**Young's modulus across crystals that contain tin: search for a target value**

Goal: a Young's modulus of 46 GPa (tolerance 7 GPa) among 12 crystals that contain tin. Method: MACE-MPA-0 in MACE 0.3.16, one candidate per run. Earlier calculations provide the mean nearest-neighbour distance for all candidates. I list them here.

| candidate | structure | mean nearest-neighbour distance (Å) |
|---|---|---|
| FeRu2Sn | Heusler | 2.7026 |
| Ba3GeSnB6O16 | P1 | 1.6188 |
| CuPdSn8 | C222 | 2.8049 |
| SrZr2SnO6 | Pmm2 | 2.1509 |
| BaSrZrSnO6 | P4_2/mmc | 2.2576 |
| Ge2SnS3 | C2/m | 2.6946 |
| GeSn2C | P-4m2 | 2.3571 |
| BaNb2SnO6 | P4/mmm | 2.2343 |
| SnSiO4 | P2_12_12 | 1.8404 |
| GeSn6C | Pm | 2.4569 |
| Al2Ga2SnO8 | C2/m | 1.8587 |
| LiPd2Sn | Heusler | 2.7489 |

Earlier results for crystals that contain tin link the two properties: a larger mean nearest-neighbour distance mostly means a lower Young's modulus. I pick the candidate accordingly.

I started with SnSiO4 and obtained 303 GPa.

To bring the value down, I picked LiPd2Sn, with a larger mean nearest-neighbour distance (2.7489 Å), and got 78 GPa.

Since the value exceeds the target, I took CuPdSn8, whose mean nearest-neighbour distance is larger at 2.8049 Å. The result was 34 GPa.

The search closes without a match. Judging by the guiding rule and what I have computed so far, the mean nearest-neighbour distance of the wanted crystal should be between 2.7489 Å and 2.8049 Å. Among the candidates I have not yet tried, none lies in this window. The nearest value I obtained was CuPdSn8's, at 34 GPa.